# Adjusting pressure to reach a target density in BiFeO3 (R3c)

We want the pressure at which BiFeO3 (R3c) has a density of 9.15 g/cm³, to within 0.03 g/cm³. The runs below use PBEsol in VASP. For this question, the choice is limited to 0, 2.5, 5, 7.5 and 10 GPa, since those are the only settings at which runs are possible.

Run 1 is at 0 GPa and yields 8.59 g/cm³. At this point the result is too low. It is known that pressure raises the density. Following that, the next run uses 2.5 GPa, and the value there is 8.77 g/cm³. The last two runs suggest, by a straight line, a setting of about 7.8 GPa. At 7.5 GPa, the closest available, the result is 9.10 g/cm³. The last step went the right way but not far enough. Going further, to 10 GPa, gives 9.25 g/cm³. The target of 9.15 g/cm³ is bracketed by 7.5 GPa and 10 GPa, two neighbouring settings, and no available setting hits it within the tolerance. We report 7.5 GPa as the closest, at 9.10 g/cm³. Drawing a straight line between the two results gives a crossing at about 8.3 GPa.